This search looks for the pressure at which the minimum optical phonon frequency of TiNiGe (half-Heusler) comes to 246 cm⁻¹, within 1 cm⁻¹, using PBEsol in VASP 6.6.1. The search is limited to the settings 0, 3, 6 and 12 GPa.

The search begins at 12 GPa, with a result of 275 cm⁻¹. The first run uses a setting at the end of the available range and gives a value that is too high. Only settings on one side remain, so the next run uses 3 GPa, which gives 254 cm⁻¹. A straight line through the two latest results meets the target near -0.4 GPa, so the next run uses 0 GPa and returns 246 cm⁻¹. The result matches the target of 246 cm⁻¹ within the tolerance, and the search stops after three runs.